## Finding a crystal with a given volume per atom among crystals that contain tungsten

In this example we search 13 crystals that contain tungsten for a volume per atom of 17.9 Å³, allowing 0.3 Å³, and we calculate the volume per atom of one candidate at a time with PBE+D3(BJ) in GPAW 26.7.0. The table below lists the mean atomic mass of every candidate, which is known in advance.

```json
[
  {"candidate": "WMoSe3S", "structure": "Pmn2_1", "mean atomic mass (u)": 91},
  {"candidate": "W3MoS8", "structure": "Pmm2", "mean atomic mass (u)": 75},
  {"candidate": "W4Se7S", "structure": "Cm", "mean atomic mass (u)": 110},
  {"candidate": "TaNbW2Se6S2", "structure": "Pm", "mean atomic mass (u)": 98},
  {"candidate": "NbWSe2S2", "structure": "P-6m2", "mean atomic mass (u)": 83},
  {"candidate": "Au2WS4", "structure": "P-42m", "mean atomic mass (u)": 101},
  {"candidate": "VWMo2Te8", "structure": "Pm", "mean atomic mass (u)": 121},
  {"candidate": "VW3Te4S4", "structure": "P3m1", "mean atomic mass (u)": 103},
  {"candidate": "NbWS4", "structure": "P-6m2", "mean atomic mass (u)": 67},
  {"candidate": "ZrW2S6", "structure": "P3m1", "mean atomic mass (u)": 72},
  {"candidate": "NbWSe3S", "structure": "Cm", "mean atomic mass (u)": 91},
  {"candidate": "ReW3Te6Se2", "structure": "Pm", "mean atomic mass (u)": 138},
  {"candidate": "Re2W2SeS7", "structure": "P3m1", "mean atomic mass (u)": 87}
]
```

Since earlier results for crystals that contain tungsten mostly pair a higher mean atomic mass with a larger volume per atom, we can use the mean atomic mass to steer the search among these candidates. Our first choice is WMoSe3S, for which we obtain 19.2 Å³. As the last result is too high, we pick NbWSe2S2, whose mean atomic mass of 83 u is lower, and find 19.2 Å³. Since the result is too high, ZrW2S6 comes next. Its mean atomic mass of 72 u is lower. The calculation gives 18.4 Å³. This is too high, so a crystal with a lower mean atomic mass is chosen next: NbWS4, with a mean atomic mass of 67 u. It gives 18.0 Å³. The result lies close enough to the target of 17.9 Å³, and this crystal is therefore the one sought.